To locate the pressure giving a change in volume per atom of -2.29 % (within 0.30 %) for HfB2 (P6/mmm), a series of MS2 calculations was run in GPAW. The grid of settings comprised 4, 8, 12 and 16 GPa only.

At 8 GPa, the initial calculation yielded -2.80 %.
The result fell short of the target. With only one point available, the direction of change was unknown, and a further run at 4 GPa gave -1.45 %.
Although the target of -2.29 % fell between the results of the adjacent settings 4 GPa and 8 GPa, neither was within the tolerance. The nearest result was -2.80 %, obtained with 8 GPa. Interpolating linearly gave an estimate of about 6.5 GPa for the target.